# The biaxial strain in the (100) plane that gives Ni3Sn2Sb2 (C2/m) a chosen in-plane stress

The search varies the biaxial strain in the (100) plane until the in-plane stress of Ni3Sn2Sb2 (C2/m) matches -1.863 GPa within 0.300 GPa, using PBEsol in VASP. Runs are possible at -2, -1, +1 and +2 % only.

The search begins at +2 %, which yields 3.175 GPa.

The value so far is too high. Since more stretching needs more tensile stress, the search moves to -1 %, which gives -1.769 GPa. This lies within the tolerance, so the search stops here.